For AlInO3 (Imma), we search for the biaxial strain in the (010) plane that yields a minimum direct gap of 1.77 eV, allowing a deviation of 0.02 eV. Each trial is a calculation with PBE in VASP. In answering it, we can draw only on calculations at -2, -1, 0, +1 and +2 %, the settings at which runs are possible.

Starting at +2 %, we obtain 1.50 eV. An extreme setting was used for the first run, and the value it produced is too low. This leaves settings on one side only, and the natural next step is 0 %. That run gives 1.76 eV. After two runs, the setting 0 % gives 1.76 eV, which satisfies the target of 1.77 eV.